# Screening of crystals that contain scandium for a target Young's modulus

This section describes a search among 9 crystals that contain scandium for a Young's modulus of 126 GPa (tolerance 8 GPa). Candidates were calculated sequentially with PET-OMat-S in UPET.

Earlier calculations provide the formation energy for every candidate. These values are collected in the following table.

```
candidate            formation energy (eV/atom)
ScAl2GaInN5 (Cm)                          -0.95
Sc5AlN6 (C2/m)                            -1.80
Sc4As3P (Pm-3m)                           -1.39
ScTaPd2Si2 (R3m)                          -0.56
Sc2AlGaN4 (Cm)                            -1.23
Sc2ZrAs2Se2 (Pmmm)                        -1.25
ScNi6C2S2 (Pm)                            -0.19
ScAl6Ga3In2P12 (P1)                       -0.51
ScNbMnCo (P4mm)                           -0.16
```

Among crystals that contain scandium, a higher formation energy has in earlier results mostly gone with a lower Young's modulus. The selection of candidates was guided accordingly. The calculation for ScAl6Ga3In2P12, the first candidate, gives 94 GPa. The result is under the target, so we moved to ScTaPd2Si2, a crystal with a lower formation energy (-0.56 eV/atom). Its value is 130 GPa. This crystal is therefore the one sought, and the search ends here.